Selection among crystals that contain oxygen by longitudinal speed of sound

Here the aim was a longitudinal speed of sound of 2.9 km/s, within 0.2 km/s, among 8 crystals that contain oxygen. Each candidate was calculated in turn at the PW91 level in GPAW 26.7.0.

As a starting point, the following table gives the volume per atom of each candidate from earlier calculations.

| candidate | volume per atom (Å³) |
|---|---|
| BaSnO3 (cubic perovskite) | 14.5 |
| ZnO (zinc blende) | 12.2 |
| HgO (wurtzite) | 18.5 |
| CdO (zinc blende) | 16.8 |
| HgO (zinc blende) | 18.6 |
| BaCaSn2O6 (Fm-3m) | 13.9 |
| CaSnO3 (cubic perovskite) | 13.3 |
| MgZnO2 (P4/mmm) | 9.8 |

The choice of the next candidate was based on earlier results for crystals that contain oxygen, in which a larger volume per atom mostly accompanies a lower longitudinal speed of sound. For BaSnO3, the first candidate, the calculated longitudinal speed of sound is 6.1 km/s. With the value above the target, we turned to HgO (wurtzite), whose volume per atom is larger at 18.5 Å³, giving 3.0 km/s. No other candidates were needed, because this crystal meets the target of 2.9 km/s within the tolerance.